The substitution energy of gold-doped crystals that contain copper compared with a target value

Which of 11 gold-doped crystals that contain copper has a substitution energy of −0.200 eV, within 0.050 eV? The substitution energy is calculated with PBEsol in GPAW, one candidate at a time. For each candidate, the distance to the site's neighbours is already known from previous calculations:

```
candidate,crystal structure,defect,mean distance to neighbours (Å)
NiCuSi,half-Heusler,"Au-doped, cell of 24 atoms",2.43
InCuSe2,I-42d,"Au-doped, cell of 32 atoms",2.57
AlCu,NiAs type,"Au-doped, cell of 36 atoms",2.73
Al5Cu,P-3m1,"Au-doped, cell of 24 atoms",2.75
Al2Cu,P-3m1,"Au-doped, +2% biaxial strain in the (0001) plane, cell of 27 atoms",2.78
Al3NiCu,P-3m1,"Au-doped, cell of 30 atoms",2.67
Al2CuIr,P6_3mc,"Au-doped, cell of 32 atoms",2.69
TiAl4Cu,I4/mmm,"Au-doped, cell of 24 atoms",2.71
Cu2ZnSnS4,I-4,"Au-doped, cell of 32 atoms",2.45
Cu,fcc,"Au-doped, cell of 27 atoms",2.60
ZrCuSi2,P4/nmm,"Au-doped, cell of 32 atoms",2.58
```

Earlier data on gold-doped crystals that contain copper show a tendency that helps here. Those with a larger distance to the site's neighbours mostly have a lower substitution energy, and the next candidate is chosen accordingly. First calculated is Au-doped NiCuSi, and the result is 0.394 eV. The value is too high. A larger distance to the site's neighbours should help, so Au-doped InCuSe2 (2.57 Å) is next. Its result is 0.652 eV. The rule of thumb fails for Au-doped InCuSe2, whose result lies further from the target. Something besides the distance to the site's neighbours plays a part, and the search continues. Since the result lies above the target, we turn to a crystal with a larger distance to the site's neighbours. This is Au-doped TiAl4Cu, at 2.71 Å, and it gives −0.661 eV. A straight line through the last two results puts the target at a distance to the site's neighbours of about 2.66 Å. Of the candidates left, Au-doped Al3NiCu comes nearest (2.67 Å), and it gives −0.229 eV. This is close enough to −0.200 eV, so this crystal is the answer to the search.